This search goes through 14 crystals with the wurtzite structure looking for a band gap of 2.656 eV within 0.100 eV. The band gap of each candidate comes from a separate r2SCAN+D3(BJ) calculation in GPAW 26.7.0.

From earlier calculations, the mean nearest-neighbour distance of every candidate is already known:

```
candidate  mean nearest-neighbour distance (Å)
HgSe                                    2.6682
SiC                                     1.8808
HgBr                                    2.7894
GaAs                                    2.4449
AlSb                                    2.6566
GeC                                     1.9710
HgI                                     2.9615
InAs                                    2.6259
BN                                      1.5564
GaP                                     2.3601
HgTe                                    2.8308
CuI                                     2.5978
CdTe                                    2.8141
AsS                                     2.2338
```

Among crystals with the wurtzite structure, a larger mean nearest-neighbour distance has mostly gone with a smaller band gap in earlier results, and the search uses this to choose candidates.

1. The first candidate is HgBr, and its band gap comes out at 0.000 eV.
2. Too low, so we pick a candidate with a smaller mean nearest-neighbour distance. AsS has 2.2338 Å and gives 0.000 eV.
3. That is too low, so we move to a crystal with a smaller mean nearest-neighbour distance: BN, at 1.5564 Å. It gives 5.724 eV.
4. Going by a straight line through the last two points, the target should sit at a mean nearest-neighbour distance of about 1.9195 Å. The best match still available is SiC, with 1.8808 Å. Its result is 2.669 eV.

That matches 2.656 eV within the tolerance, so this crystal is the one, found after four runs.